This search looks for the volume per atom giving Re (diamond) a pressure of 6.0 GPa, with a tolerance of 2.0 GPa. Each run is a BLYP calculation in the unnamed code. We can run at 20.637, 22.513, 23.45, 23.451 and 26.264 Å³ and at no other settings.

A first calculation at 23.45 Å³ comes out at 0.0 GPa. Because a smaller volume means a higher pressure, and the current value is too low, 20.637 Å³ is the setting to try next. It gives 26.9 GPa. On a straight line through the last two results, the target would lie at about 22.823 Å³. The nearest setting to hand is 22.513 Å³. It gives 7.1 GPa. This meets the target of 6.0 GPa to within the tolerance, and the search ends.